NbP (I4_1md): finding the strain along [001] under uniaxial stress that gives the wanted mean nearest-neighbour distance

We calculate the mean nearest-neighbour distance of NbP (I4_1md) with PET-MAD-S 1.6 in UPET at several values of the strain along [001] under uniaxial stress, and stop when it reaches 2.532 Å within 0.001 Å. We restrict the search to -1.5, 0, +1.5 and +3 %, since the setup allows runs at these settings only.

We start at 0 % and get 2.541 Å. The result so far is too high. Since stretching a crystal usually moves its atoms apart, the search moves to −1.5 %, which gives 2.532 Å. That meets the tolerance, and the search for 2.532 Å ends here.